Searching crystals that contain fluorine for a given Young's modulus

Which of 13 crystals that contain fluorine has a Young's modulus of 90.96 GPa, within 3.00 GPa? The Young's modulus was calculated for one candidate at a time with SevenNet-0 in SevenNet.

Earlier calculations provide the volume per atom for every candidate, as given in the following table.

| candidate | structure | volume per atom (Å³) |
|---|---|---|
| KNiF3 | cubic perovskite | 13.511 |
| MgMn2F6 | P-3m1 | 11.459 |
| K2ZnCdF6 | P4/mmm | 16.116 |
| LiMgAlF6 | P-31c | 10.251 |
| Mg4OF6 | P4_2/nmc | 10.725 |
| Rb2ClF | P4/mbm | 28.950 |
| Ba3Y2O5F2 | I4/mmm | 18.778 |
| LiScF4 | R-3m | 11.459 |
| Cs4Sn3PbF12 | Im-3m | 22.510 |
| BaCaF4 | R-3m | 17.391 |
| LiZn5O3F5 | R3m | 11.970 |
| K2TiF6 | P-3m1 | 15.612 |
| Ti4Pb2ClO9F | Cm | 14.166 |

Within crystals that contain fluorine, the volume per atom and the Young's modulus have mostly moved in opposite directions in earlier results, those with a larger volume per atom having a lower Young's modulus. The next candidate is chosen accordingly. For LiZn5O3F5, the first candidate, the calculated Young's modulus is 77.83 GPa. To raise the result, a candidate with a smaller volume per atom is needed. LiMgAlF6, at 10.251 Å³, gives 121.51 GPa. As the result exceeds the target, the search moves to a larger volume per atom. The next candidate, MgMn2F6 (11.459 Å³), yields 59.16 GPa. Linear estimate from the last two points: target at a volume per atom of about 10.843 Å³. Closest remaining candidate: Mg4OF6, at 10.725 Å³. Result: 91.28 GPa. The result falls within the tolerance, so this crystal is the one that was looked for, and the search ends after four runs.